The search covers 11 films that contain cadmium and stops at one whose electron affinity is 4.173 eV, within 0.070 eV. Calculations use PBE in GPAW 26.7.0, one candidate per run. Values of the band gap, known from earlier calculations, are available for every candidate:

```
candidate         crystal structure    film  band gap (eV)
ZnCd2SeS2(010)                 Imm2   4.1 Å           1.84
Zn2CdSeS2(100)                 Imm2   6.0 Å           1.86
CdF2(111)                  fluorite  19.0 Å           2.99
CdSiAs2(110)                  I-42d   6.3 Å           0.47
BeCdHgTe3(11-20)               P3m1   4.5 Å           1.94
Mg2CdHgTe4(010)                  Cm   7.0 Å           1.66
ZnCdTe2(11-20)                  R3m   4.5 Å           2.10
ZnCd2S3(11-20)                 P3m1   6.1 Å           1.90
Cs2CdF4(001)                 I4/mmm  14.9 Å           4.00
CdSe(110)               zinc blende   6.6 Å           1.44
Cs2CdCl4(100)                I4/mmm   8.1 Å           3.03
```

Among films that contain cadmium, a larger band gap mostly goes with a smaller electron affinity, according to earlier results. This guides the choice of candidates.

The first candidate is Zn2CdSeS2(100), with an electron affinity of 3.936 eV.

The result lies below the target. Next is Mg2CdHgTe4(010), whose band gap of 1.66 eV is smaller, and the calculation gives 3.744 eV.

The result for Mg2CdHgTe4(010) moved away from the target, against the rule of thumb, so band gap is not all that counts. The search continues. To raise the result, the search moves to a smaller band gap, choosing CdSe(110) (1.44 eV). Its result is 4.212 eV.

That is within the tolerance, which ends the search with this crystal.